The task is to find the biaxial strain in the (001) plane that brings the minimum direct gap of LiSiBO4 (I-4) to 6.898 eV, within 0.009 eV. Each run is a calculation with PBEsol in VASP. Only the settings -0.8, 0, +0.8 and +1.6 % can be computed. Values between them are not available.

We begin at +1.6 %. The result is 6.835 eV. The value from the first run is too low. That run used the outermost setting, so nothing lies further in that direction. We therefore turn to 0 %, and obtain 6.963 eV. A straight line through the two latest results suggests about +0.81 %. Since +0.8 % is the nearest setting, we run there. It gives 6.901 eV. This is within the tolerance. No further run is needed.